The question is which of 16 crystals that contain cadmium reaches a formation energy of -0.87 eV/atom to within 0.06 eV/atom. Candidates are calculated one after another with r2SCAN in VASP.

Values of volume per atom from earlier calculations are given for all candidates in the table below.

```
candidate,structure,volume per atom (Å³)
Cd2SeS,I2_12_12_1,27.118
Al2CdSnO6,P-6m2,12.321
MgZnCd2Te4,P3m1,33.215
CdSe,rock salt,23.079
Mg2ZnCdSe4,P4/mmm,20.853
Th2LaCd3Ir3,Amm2,22.695
CdO,rock salt,13.181
MgZnCd2O4,P1,13.927
CdAg2SiTe4,I-42m,31.529
CdZnS2,R3m,22.390
LaCd,CsCl type,30.303
Cd3Pb3SeS5,P3m1,30.239
Cd2Sn2As3P,C2,27.628
MgCdSi2As4,I-4,23.648
CdPbAsP,P-4,28.500
GaCdSbSe,R3m,28.870
```

Within crystals that contain cadmium, the volume per atom and the formation energy have so far tended to rise together, those with a larger volume per atom mostly having a higher formation energy. This informs the selection.

1. Candidate 1: CdO. Result: -1.26 eV/atom.
2. Below target. Next: Mg2ZnCdSe4, larger volume per atom (20.853 Å³). Result: -0.99 eV/atom.
3. Estimate (straight line through the last two results): volume per atom about 24.263 Å³. Nearest remaining: MgCdSi2As4 (23.648 Å³). Result: -0.32 eV/atom.
4. Linear estimate from the last two results: a volume per atom of about 21.354 Å³. The closest candidate left is CdZnS2, at 22.390 Å³, which gives -0.85 eV/atom.

This crystal is therefore the one sought, and no further candidates are examined.